# Determination of the biaxial strain in the (0001) plane that gives NbFe2 (P6_3/mmc) a prescribed volume per atom

Calculations with SevenNet-0 in SevenNet 0.13.0 are used to find the biaxial strain in the (0001) plane at which the volume per atom of NbFe2 (P6_3/mmc) comes to 12.41 Å³, allowing a deviation of 0.03 Å³. It should be understood that results can be obtained solely at -4.5, -3, -1.5 and 0 %.

A first calculation at 0 % yields 13.02 Å³. The next run uses −3 % and gives 12.60 Å³. This setting was chosen because the value so far was too high, and stretching a crystal usually gives it more volume. According to a straight line through the last two points, the target lies at about −4.4 %. Of the available settings, −4.5 % is nearest. It yields 12.41 Å³. It agrees with the target of 12.41 Å³ within the tolerance, which concludes the search.